Which of 11 crystals that contain gallium has a maximum zone-centre phonon frequency without LO shift of 347.54 cm⁻¹, within 20.00 cm⁻¹? The maximum zone-centre phonon frequency without LO shift is calculated with SevenNet-0 in SevenNet 0.13.0, one candidate at a time.

Known bulk moduli of the candidates, from earlier calculations:

```
candidate          bulk modulus (GPa)
Ga7As2P5 (R3m)                   69.1
Ti4Ga2CN (P-3m1)                150.0
Al4GaInN6 (P3m1)                184.7
Sc2GaInSe6 (R3)                  61.0
Ga2Pt8Te (P4/mmm)               163.2
ScGa2InO6 (P3m1)                164.6
Ga2Cd3O6 (R3m)                  117.1
AlGa2PN2 (I-4m2)                108.8
Al2GaIn2P5 (R3m)                 70.6
Al3Ga2As5 (R3m)                  64.3
ScZnGaO4 (Imma)                 150.5
```

Among crystals that contain gallium, a higher bulk modulus has mostly gone with a higher maximum zone-centre phonon frequency without LO shift in earlier results, and the choice follows this.

1. AlGa2PN2 comes first and yields 540.25 cm⁻¹.
2. To come down, the search turns to a lower bulk modulus: Sc2GaInSe6 (bulk modulus 61.0 GPa) yields 217.03 cm⁻¹.
3. Linear estimate from the last two results: bulk modulus about 80.3 GPa. Closest remaining: Al2GaIn2P5 at 70.6 GPa, result 407.59 cm⁻¹.
4. A straight line through the last two results puts the target at a bulk modulus of about 67.6 GPa. Nearest among those left is Ga7As2P5 (69.1 GPa), which gives 341.15 cm⁻¹.

This is the crystal sought. The search took four runs.